Search among 13 crystals of four elements for a formation energy of -0.73 eV/atom, tolerance 0.10 eV/atom. Each candidate run separately with LDA in GPAW.

Known from earlier runs: the volume per atom of each candidate. See the table.

```
candidate	volume per atom (Å³)
RbInCuN2 (P-4m2)	18.5
TaMoCN (P4/mmm)	10.2
Ga3In2AuAs6 (P3m1)	24.1
GaInTeSe (R3m)	28.1
CuCSN (P6_3mc)	16.0
K2WPbF12 (Cmmm)	16.0
MgHf2ZnO6 (R3)	11.1
SrCa3Zn2N4 (Amm2)	15.9
Al2InBAs4 (Pm)	20.9
LaYH6O6 (P-6)	8.8
Pt2TeSeS2 (Cm)	19.0
AlCdPS (R3m)	21.6
Ti4CdSnC2 (P-6m2)	14.1
```

Earlier results on crystals of four elements: volume per atom and formation energy mostly rise together. A larger volume per atom usually means a higher formation energy. This guides which candidate to try.

Started with LaYH6O6. Got -2.23 eV/atom. Under target, so larger volume per atom next. Candidate CuCSN, volume per atom 16.0 Å³. Result: 0.10 eV/atom. From the last two results, a straight line points to a volume per atom of about 13.4 Å³. Ran Ti4CdSnC2 (14.1 Å³): -0.73 eV/atom. The crystal we looked for is found. The search ends.